Search for a target defect formation energy among hydrogen interstitials

The question is which of 16 hydrogen interstitials has a defect formation energy within 0.100 eV of 0.936 eV. PBEsol calculations in Quantum ESPRESSO are done for one candidate at a time.

Earlier calculations provide the maximum shift of a host atom for all candidates, as listed below.

<table>
<tr><th>candidate</th><th>crystal structure</th><th>defect</th><th>max. shift of a host atom (Å)</th></tr>
<tr><td>Ge3N4</td><td>P31c</td><td>H interstitial, cell of 29 atoms</td><td>0.13</td></tr>
<tr><td>GaAlN2</td><td>P-4m2</td><td>H interstitial, cell of 33 atoms</td><td>0.28</td></tr>
<tr><td>ZrNb3C2N2</td><td>P3m1</td><td>H interstitial, cell of 33 atoms</td><td>0.05</td></tr>
<tr><td>SiGeO4</td><td>Pc</td><td>H interstitial, cell of 25 atoms</td><td>0.55</td></tr>
<tr><td>TaC</td><td>rock salt</td><td>H interstitial, cell of 33 atoms</td><td>0.14</td></tr>
<tr><td>Ti2N</td><td>P4_2/mnm</td><td>H interstitial, cell of 25 atoms</td><td>0.02</td></tr>
<tr><td>Sc2SnPbO6</td><td>R3</td><td>H interstitial, cell of 31 atoms</td><td>0.54</td></tr>
<tr><td>MgGa2O4</td><td>Imma</td><td>H interstitial, cell of 29 atoms</td><td>0.25</td></tr>
<tr><td>AuPd</td><td>R-3m</td><td>H interstitial, cell of 33 atoms</td><td>0.08</td></tr>
<tr><td>Al2TeC</td><td>R3m</td><td>H interstitial, cell of 29 atoms</td><td>0.85</td></tr>
<tr><td>TaNbN2</td><td>P-6m2</td><td>H interstitial, cell of 37 atoms</td><td>0.06</td></tr>
<tr><td>ZnGeN2</td><td>P3m1</td><td>H interstitial, cell of 37 atoms</td><td>0.24</td></tr>
<tr><td>K2TaNbO6</td><td>P4/mmm</td><td>H interstitial, cell of 31 atoms</td><td>0.18</td></tr>
<tr><td>Ti3Al</td><td>P6_3/mmc</td><td>H interstitial, cell of 25 atoms</td><td>0.02</td></tr>
<tr><td>Zr4Pd2O</td><td>Fd-3m</td><td>H interstitial, cell of 29 atoms</td><td>0.05</td></tr>
<tr><td>PbTe</td><td>rock salt</td><td>H interstitial, cell of 33 atoms</td><td>0.27</td></tr>
</table>

The choice was guided by earlier results for hydrogen interstitials, in which a larger maximum shift of a host atom mostly comes with a higher defect formation energy.

1. The H interstitial in Zr4Pd2O is calculated first. Its defect formation energy is −0.487 eV.
2. Because the result is too low, the H interstitial in GaAlN2 is calculated next, as its maximum shift of a host atom of 0.28 Å is larger. It gives 3.022 eV.
3. From the last two results, a linear estimate gives roughly 0.14 Å for the maximum shift of a host atom. The candidate left that comes nearest is the H interstitial in TaC (0.14 Å). It gives 1.915 eV.
4. Too high a value calls for a smaller maximum shift of a host atom. The next candidate, the H interstitial in TaNbN2 with 0.06 Å, gives 1.017 eV.

The search ends here, as this crystal fits the target. In total, four runs were made.